The objective is to find, among 15 films that contain sulfur, a crystal whose electron affinity is 3.80 eV within 0.10 eV. Each candidate is calculated separately with PBE in GPAW. The table below lists the mean nearest-neighbour distance of each candidate, as known from earlier calculations.

| candidate | crystal structure | film | mean nearest-neighbour distance (Å) |
|---|---|---|---|
| NaYS2(11-20) | R-3m | 4.0 Å | 2.6123 |
| KTiS2(11-20) | R-3m | 5.5 Å | 2.5748 |
| Li2Ga2Se3S(11-20) | – | 8 Å, S at the surface | 2.3395 |
| Au2S3(010) | Fdd2 | 10.8 Å | 2.3507 |
| Li2ScBiS4(010) | C2/m | 3.8 Å | 2.4070 |
| AgBiS(010) | Pnma | 4.4 Å | 2.4582 |
| SnS(010) | Pnma | 4.0 Å | 2.5566 |
| CrS2(110) | I-42d | 5.4 Å | 2.3026 |
| In2CS(11-20) | R3m | 5.8 Å | 2.2596 |
| Cs2Rb2Se3S3(010) | Cm | 11.9 Å | 2.7150 |
| HfTiS4(010) | Pc | 11.9 Å | 2.4027 |
| BaAg2S2(11-20) | P-3m1 | 8.8 Å | 2.6652 |
| ZrTiS4(010) | P2_1/m | 7.5 Å | 2.3362 |
| RbYS2(11-20) | R-3m | 6.1 Å | 2.8248 |
| AlAgSeS(010) | Cc | 8.3 Å | 2.3722 |

Previous results for films that contain sulfur suggest that a larger mean nearest-neighbour distance is mostly accompanied by a smaller electron affinity. The next candidate is chosen on this basis.

The first candidate is CrS2(110), whose electron affinity comes out as 5.72 eV. With the result too high, a candidate with a larger mean nearest-neighbour distance is selected, namely NaYS2(11-20) at 2.6123 Å. It yields 2.51 eV. A linear estimate from the last two results places the target near a mean nearest-neighbour distance of 2.4878 Å. The closest remaining candidate is AgBiS(010), at 2.4582 Å. Its result is 4.57 eV. A straight line through the last two results puts the target at a mean nearest-neighbour distance of about 2.5158 Å. Of the remaining candidates, SnS(010) comes nearest (2.5566 Å), and it gives 3.85 eV. This crystal meets the target of 3.80 eV within the tolerance and is the one sought.